Matching a wanted effective hole mass among crystals of four elements

Which of 10 crystals of four elements has an effective hole mass of 0.67 mₑ, within 0.08 mₑ? To answer this, the candidates are calculated one at a time with vdW-DF-cx in SIESTA. The crystal structures had been relaxed with PBEsol before these calculations. Earlier calculations give the band gap for every candidate. They are listed below.

| candidate | structure | band gap (eV) |
|---|---|---|
| Sc4InBN6 | Cm | 1.220 |
| MgZn2CdO4 | Amm2 | 0.791 |
| YSc2GaN4 | C2/m | 0.422 |
| LiNbZnO4 | P4_122 | 2.910 |
| TiSnPb2O6 | P4mm | 1.712 |
| Sc4AlInN6 | Cm | 0.802 |
| RbMnCuS2 | I-4m2 | 1.311 |
| Ca2TiSnO6 | P4/mmm | 1.836 |
| Al4GaIn7N12 | P3m1 | 0.597 |
| Li2ZrWO6 | R3 | 3.122 |

The choice is guided by earlier results. For crystals of four elements, those with a larger band gap mostly show a larger effective hole mass. The first candidate is Al4GaIn7N12. Its effective hole mass comes out as 0.24 mₑ. This is too low. So the next candidate should have a larger band gap. It is RbMnCuS2, with a band gap of 1.311 eV. It gives 1.15 mₑ. On a straight line through the last two points, the target lies at a band gap of about 0.934 eV. Sc4AlInN6, with 0.802 eV, is nearest among those left. Its result is 0.55 mₑ. The value is too low. So the search moves to a larger band gap. The next candidate is Sc4InBN6 (1.220 eV), which gives 0.65 mₑ. So this crystal meets the target of 0.67 mₑ. The search stops.